## Working out the pressure needed for a given lattice parameter c in SnO (Cmce)

The question was at which pressure the lattice parameter c of SnO (Cmce) would reach 11.95 Å, within 0.08 Å, and we answered it with r2SCAN+D3(BJ) calculations in VASP 6.6.1. Only the settings 0, 2, 4 and 6 GPa are admissible for the calculations.

We started at 0 GPa and got 12.12 Å.

At this point the value was too high. We knew that pressure usually shortens the lattice parameters, so we moved to 2 GPa, which gave 11.74 Å. So the search ended without a setting that hit 11.95 Å. The results for 0 GPa and 2 GPa sat on either side of it, and no setting lay between those two. Neither was within the tolerance. The nearer was 0 GPa, giving 12.12 Å. By linear interpolation the target would have been reached at about 0.9 GPa.